For PbSnS2 (Amm2), the number of layers giving an energy above the bulk of 0.587 J/m² within 0.010 J/m² is located by calculations with r2SCAN+rVV10 in VASP. Runs can be performed at 1, 2, 3 and 5 layers, and at no other setting.

A first calculation at 1 layer gives 0.519 J/m². The first run used the extreme setting at one end of the available range, and its value was already too low. Only settings on one side of it could therefore raise the value, and the next run used 2 layers, which gave 0.590 J/m². The deviation from the target is within the tolerance. The search therefore ends.